The aim here is to find the number of layers at which the ionisation energy of MoS2 (P6_3/mmc) reaches 5.456 eV, within 0.020 eV. This is done with calculations using LDA in Quantum ESPRESSO 7.5. It should be kept in mind that runs are possible only at 1, 2, 3 and 4 layers.

The value at 1 layer, the first setting tried, is 6.164 eV.
Since the first result was too high and it came from the setting at the very end of the range, the search had to move in the only direction left. This led to 2 layers, which gave 5.635 eV.
The change went the right way without reaching the target. Going further, to 3 layers, gives 5.507 eV.
The last step went the right way but not far enough, so the next run goes further, to 4 layers. This gives 5.462 eV.
Since this lies within the tolerance, no further runs are needed.